## Picking out one of the crystals that contain boron by its formation energy

Target: a formation energy of -0.3701 eV/atom, within 0.0600 eV/atom, among 14 crystals that contain boron. Each candidate is calculated separately with r2SCAN in VASP.

The table lists the mean nearest-neighbour distance of each candidate, known from previous calculations.

\begin{tabular}{lrr}
\hline
candidate & structure & mean nearest-neighbour distance (Å) \\
\hline
Sc3InB2N6 & C2 & 1.7372 \\
LiBO2 & P2\_1/c & 1.4932 \\
Ga5BP2N4 & P3m1 & 1.9268 \\
B2PN & Pmc2\_1 & 1.6977 \\
GaInB2N4 & Pm & 1.6203 \\
BP & rock salt & 2.1584 \\
AlGaB2N4 & Amm2 & 1.6958 \\
AlB3N4 & P6\_3mc & 1.6186 \\
TaGe2B & P3m1 & 2.2696 \\
Ta6WB7 & C2/m & 2.2699 \\
FeCo3Ni4B4 & Amm2 & 2.0834 \\
AlBPN & Pmm2 & 1.7877 \\
CrB & I4\_1/amd & 1.9591 \\
B2AsP & P-4m2 & 2.0002 \\
\hline
\end{tabular}

For crystals that contain boron, previous results show the formation energy is mostly higher where the mean nearest-neighbour distance is larger. We use this to pick the next candidate. Candidate 1 is AlGaB2N4, with a formation energy of -0.9155 eV/atom. The result is below the target, so the next candidate should have a larger mean nearest-neighbour distance. CrB has 1.9591 Å and comes out at -0.3962 eV/atom. So this crystal is the one, and no further candidates need checking.